What biaxial strain in the (0001) plane brings the volume per atom of Sc3Al2N5 (R-3m) to 10.43 Å³, within 0.02 Å³? This was settled by calculations with PBE, using VASP. Calculations are restricted to the settings 0, +0.8, +1.6 and +2.4 %, and no others can be run.

The first run, at +2.4 %, gave 10.71 Å³. Because the result so far was too high and stretching a crystal usually gives it more volume, +1.6 % was chosen next. It gave 10.58 Å³.

A straight line through the last two results gives about +0.68 % for the target. The nearest available setting is +0.8 %, which gave 10.44 Å³. The tolerance is met by this value, so the search was concluded.